At what share of Ga replaced by Al does Zn3Ga2O6 (R3m) reach a lattice parameter a of 5.540 Å, within 0.008 Å? Calculations with SevenNet-l3i5 in SevenNet can answer that, as follows. Only the following settings can be run: 0, 25, 50, 75 and 100 %.

At 25 % the result is 5.575 Å.

This is too high. One run does not show which direction to move in, so the second run is at 0 %, giving 5.605 Å.

A linear estimate based on the last two runs suggests 54 %. The closest setting is 50 %, and the calculation there gives 5.535 Å.

That falls within the tolerance around the target, which ends the search.

Here are all the runs described above, in the order they were made:

\begin{tabular}{lr}
\hline
share replaced (\%) & a (Å) \\
\hline
25 & 5.575 \\
0 & 5.605 \\
50 & 5.535 \\
\hline
\end{tabular}